Biaxial strain in the (0001) plane required for a target band gap in CaAlSiH (P3m1)

The aim is to find the biaxial strain in the (0001) plane at which the band gap of CaAlSiH (P3m1) reaches 1.18 eV, within 0.01 eV. This is determined from GLLB-SC calculations in GPAW. The crystal structures were relaxed with PBEsol before these calculations. Results can be obtained for -3, -2, -1 and 0 %, and for no setting in between or beyond.

At 0 %, the first calculation gives 1.06 eV.

Starting from an extreme setting gave a value that is too low. That leaves settings on one side only, and the next run, with -2 %, gives 1.18 eV.

The value falls inside the tolerance, which ends the search.